## Which of the films that contain bismuth has the wanted ionisation energy

The question was which of these 11 films that contain bismuth has an ionisation energy of 4.75 eV, give or take 0.20 eV. I ran the candidates one by one with r2SCAN in VASP 6.6.1.

Earlier calculations give the mean nearest-neighbour distance for each candidate:

\begin{tabular}{lrrr}
\hline
candidate & crystal structure & film & mean nearest-neighbour distance (Å) \\
\hline
BiS2(001) & C2/m & 4.4 Å & 2.38 \\
InBiTe2(11-20) & R-3m & 9.0 Å & 3.01 \\
SrBi2O6(11-20) & P-31m & 8.4 Å & 2.11 \\
La2BiN(100) & P4/nmm & 4.8 Å & 2.48 \\
Na3Bi(0001) & P6\_3/mmc & 4.8 Å & 3.09 \\
Bi2TeO2(101) & I4/mmm & 11.4 Å & 2.39 \\
NbVBi2O8(100) & I-4m2 & 11.1 Å & 1.87 \\
Al2GaBi3(010) & Imm2 & 20.2 Å & 2.75 \\
KMgBi(100) & P4/nmm & 7.3 Å & 3.13 \\
BiSeI(010) & Pnma & 6.3 Å & 2.78 \\
TiCoBi(110) & half-Heusler & 4.2 Å & 2.29 \\
\hline
\end{tabular}

The choice follows a trend seen for films that contain bismuth: where the mean nearest-neighbour distance is larger, the ionisation energy is mostly lower. First up was La2BiN(100). The result was 3.23 eV. That falls short. A crystal with a smaller mean nearest-neighbour distance should help, so I ran SrBi2O6(11-20), whose mean nearest-neighbour distance is 2.11 Å. It gave 7.22 eV. The last two results, on a straight line, call for a mean nearest-neighbour distance near 2.34 Å. Among the remaining crystals, BiS2(001) is closest with 2.38 Å. Its result was 5.75 eV. That is too high, so I picked a crystal with a larger mean nearest-neighbour distance: Bi2TeO2(101), at 2.39 Å. It gave 4.13 eV. The search came up empty after four runs. For a target of 4.75 eV, the results and the search rule say the mean nearest-neighbour distance should lie between 2.38 Å and 2.39 Å. No untried candidate does. Bi2TeO2(101) was the closest, at 4.13 eV.